# Biaxial strain in the (110) plane as a handle on the in-plane stress of NaLaHf2O6 (I-42m)

Using SevenNet-0 in SevenNet 0.13.0, we vary the biaxial strain in the (110) plane for NaLaHf2O6 (I-42m) until its in-plane stress comes to -3.5 GPa, within 0.7 GPa. Only the settings -2, -1, +1 and +2 % are available for runs.

The first run, at +2 %, gives 6.5 GPa. The value so far is too high. Since more stretching needs more tensile stress, the next run uses +1 %, which gives 3.4 GPa. A straight line through the two latest results hits the target at about -1.2 %. The closest setting is -1 %, with a result of -3.6 GPa. That is within the tolerance, which ends the search after three runs.